At which share of Br replaced by Cl does Cd3Br4F2 (I4/mmm) attain a band gap of 1.767 eV, to within 0.030 eV? This was determined from optB88-vdW calculations performed with CP2K 2026.2. Calculations are available only at the following settings: 0, 25, 50, 75 and 100 %.

We began at 50 %, which yields 2.049 eV.

The result is too high. Because one run does not reveal the trend, a further calculation at 0 % was carried out, giving 1.775 eV. The tolerance is thus satisfied, and the search terminates after two runs.